**Finding a crystal with a chosen elastic constant C44 among crystals of space group P3m1 that contain oxygen**

The question here is which of 8 crystals of space group P3m1 that contain oxygen has an elastic constant C44 of 75 GPa, within 1 GPa. We calculate the elastic constant C44 for one candidate at a time, using PBE in VASP 6.6.1. For each candidate, the formation energy from earlier calculations is listed here.

```json
[
  {"candidate": "MgZn2O3", "formation energy (eV/atom)": -1.849},
  {"candidate": "GdLuO3", "formation energy (eV/atom)": -3.522},
  {"candidate": "MgCo2O3", "formation energy (eV/atom)": -1.320},
  {"candidate": "LiYSO", "formation energy (eV/atom)": -2.307},
  {"candidate": "CaTiTeO2", "formation energy (eV/atom)": -2.269},
  {"candidate": "MgHgO2", "formation energy (eV/atom)": -1.362},
  {"candidate": "YGaO3", "formation energy (eV/atom)": -2.539},
  {"candidate": "MgZnCd2O4", "formation energy (eV/atom)": -1.481}
]
```

In crystals of space group P3m1 that contain oxygen, as earlier results show, the elastic constant C44 mostly decreases as the formation energy becomes higher. This served as our guide in the search. First we calculate MgZnCd2O4 and obtain 23 GPa. To bring the value up, we take GdLuO3, which has a lower formation energy (-3.522 eV/atom). This gives 75 GPa. This is within the tolerance of the target value, so this crystal is the one we wanted and no further candidates need to be checked.